Runs with PET-MAD-S 1.6 in UPET are used to find the pressure at which Zn3AlInO6 (R3m) reaches a density of 5.51 g/cm³. A deviation of up to 0.01 g/cm³ is accepted. We can run at 0, 3, 6 and 9 GPa. No other settings are possible.

We start at 3 GPa. The result is 5.61 g/cm³.

The value so far is too high. We know that pressure raises the density. This points to 0 GPa as the next setting. It gives 5.51 g/cm³.

This result meets the target. The search stops after two runs.